To find which of 10 crystals that contain oxygen has a band gap of 1.333 eV within 0.090 eV, I calculated the candidates one by one using GPAW at the PBEsol+D3(BJ) level. The geometry of each crystal comes from a prior relaxation with HSE06. The mean atomic mass of each candidate is already known and is listed below.

```
candidate      structure  mean atomic mass (u)
BaLiCuO2            Imma                    48
CaCu2O2         I4_1/amd                    40
BaCu2O2         I4_1/amd                    59
GePb3O4             I4mm                    95
In2Ge2O7            C2/m                    44
In2O3               R-3c                    56
Na4InBH8Cl2O8      P-4m2                    18
GeO2            P4_12_12                    35
ZnAgPO4              I-4                    38
Si2N2O            Cmc2_1                    20
```

In earlier results for crystals that contain oxygen, those with a higher mean atomic mass mostly had a smaller band gap. I relied on this when choosing the next candidate. A first calculation for Si2N2O gave 5.029 eV. As the result was above the target, the next candidate needed a higher mean atomic mass. GePb3O4, with 95 u, gave 1.324 eV. With this result inside the tolerance, this crystal is the one sought, found after two runs.